**Matching a target density among crystals that contain lithium**

The aim is to find, among 9 crystals that contain lithium, one with a density of 5.170 g/cm³, give or take 0.100 g/cm³. Candidates are calculated one by one with PET-OMat-S in UPET.

The mean atomic mass of each candidate is already known and is listed below.

\begin{tabular}{lrr}
\hline
candidate & structure & mean atomic mass (u) \\
\hline
Li4VAsO6 & C2 & 20.80 \\
LiTl2SbI6 & Fm-3m & 129.89 \\
LiSiBO4 & I-4 & 15.69 \\
Li2NbBiO6 & R3 & 41.18 \\
LiGaTe2 & I-42d & 82.97 \\
Li6CoAs2 & P-62m & 27.82 \\
CsLi2CuS2 & P-6m2 & 45.74 \\
Li3PS4 & Pmn2\_1 & 22.50 \\
Li2NbVO6 & Fm-3m & 25.37 \\
\hline
\end{tabular}

Earlier results for crystals that contain lithium show that those with a higher mean atomic mass mostly have a higher density, which helps guide the choice. For the first candidate, CsLi2CuS2, the calculated density is 3.288 g/cm³. Too low, so the next pick has a higher mean atomic mass. That is LiGaTe2, at 82.97 u, and it comes out at 4.476 g/cm³. Below target. Next is LiTl2SbI6, chosen for its higher mean atomic mass (129.89 u), and it gives 5.168 g/cm³. After three runs, the answer is LiTl2SbI6, whose result of 5.168 g/cm³ meets the target of 5.170 g/cm³.